# Search of crystals of space group P3m1 for a set value of maximum zone-centre phonon frequency without LO shift

Among 9 crystals of space group P3m1, one with a maximum zone-centre phonon frequency without LO shift of 822 cm⁻¹ is wanted, to within 30 cm⁻¹. The maximum zone-centre phonon frequency without LO shift is obtained for each candidate in turn with PET-OMat-S, using UPET 0.3.1.

The following table lists the volume per atom of the candidates, drawn from calculations carried out earlier.

<table>
<tr><th>candidate</th><th>volume per atom (Å³)</th></tr>
<tr><td>Ge2Pb3C</td><td>28.66</td></tr>
<tr><td>GaIn2Sb3</td><td>34.42</td></tr>
<tr><td>InAuPdSb</td><td>22.16</td></tr>
<tr><td>Al2Ga3In3Sb8</td><td>32.51</td></tr>
<tr><td>Mg7CdTe2S6</td><td>26.00</td></tr>
<tr><td>Ag2PdSn</td><td>19.22</td></tr>
<tr><td>In3P2N</td><td>22.82</td></tr>
<tr><td>MnMoH</td><td>9.61</td></tr>
<tr><td>Zn2CdHgO4</td><td>14.86</td></tr>
</table>

Earlier results for crystals of space group P3m1 show that those with a larger volume per atom mostly have a lower maximum zone-centre phonon frequency without LO shift. This trend, which holds for crystals of space group P3m1, guides the choice of candidates. For Al2Ga3In3Sb8, the first candidate, the maximum zone-centre phonon frequency without LO shift comes out at 301 cm⁻¹. This is too low, so the next candidate has a smaller volume per atom: Zn2CdHgO4, with 14.86 Å³. It gives 542 cm⁻¹. The value is too low. A crystal with a smaller volume per atom is taken next, MnMoH (9.61 Å³), and gives 924 cm⁻¹. The search ends here without a result. By the rule applied and the data gathered, the volume per atom of the wanted crystal ought to lie between 9.61 Å³ and 14.86 Å³. No remaining candidate has a value in this window. The closest approach was 924 cm⁻¹, for MnMoH.